The question now is which of 9 crystals that contain selenium has a band gap of 1.80 eV, to within 0.06 eV. I calculate the band gap with optB86b-vdW+U in VASP, one candidate at a time. The geometries used here come from an earlier relaxation with r2SCAN, which is a different method. What I have to start with is the mean atomic mass of each candidate, listed below.

| candidate | mean atomic mass (u) |
|---|---|
| Zn2PbTe2Se (Cm) | 112.0 |
| Zn6Se5S (P31m) | 68.3 |
| Zn6SeS5 (P31m) | 52.6 |
| Mg2PbTe2Se (Cm) | 98.3 |
| Cd2PbTe2Se (Cm) | 127.7 |
| ZnCd5Se6 (P3m1) | 91.8 |
| ZnSe (wurtzite) | 72.2 |
| ZnCu2GeTe2Se2 (P1) | 84.8 |
| Zn2SeS (Cm) | 60.4 |

Within crystals that contain selenium, earlier results point to a trend: the mean atomic mass and the band gap mostly move in opposite directions. I choose the next candidate with this in mind.

The first candidate is ZnCd5Se6. It gives 0.50 eV.

Too low, then. I move to Zn6SeS5, whose mean atomic mass is lower at 52.6 u, and get 2.40 eV.

A linear estimate from the last two runs gives a mean atomic mass of about 65.0 u. The closest candidate still available is Zn6Se5S, at 68.3 u, and it comes out at 1.76 eV.

This is near enough to 1.80 eV, and I take this crystal as the one sought.